For GaInP2 (P3m1), we vary the biaxial strain in the (0001) plane until the band gap matches 0.57 eV within 0.01 eV. All runs use LDA in ABINIT. The crystal structures come from a prior relaxation with PBEsol. The available settings are limited to -2.4, -1.2, 0, +1.2 and +2.4 %.

At 0 %, the first calculation yields 0.50 eV. The value falls short of the target. To find the direction, we run a second calculation at +1.2 %, which gives 0.42 eV.

A linear estimate from the last two runs places the target near -1.0 %. We run the closest available setting, -1.2 %, and obtain 0.57 eV. This satisfies the tolerance, and the search concludes.